Density of ScNbC2 (R-3m) as a function of biaxial strain in the (0001) plane

The task is to find the biaxial strain in the (0001) plane at which the density of ScNbC2 (R-3m) reaches 5.48 g/cm³, within 0.01 g/cm³. SevenNet-0 calculations in SevenNet provide the answer. The available runs cover -0.5, 0, +0.5 and +1 % and no settings in between.

Starting at 0 %, the result is 5.51 g/cm³.

The current result is too high, and stretching a crystal usually lowers its density. The search therefore tries +0.5 % next and obtains 5.48 g/cm³. That result meets the tolerance, and the search ends after two runs.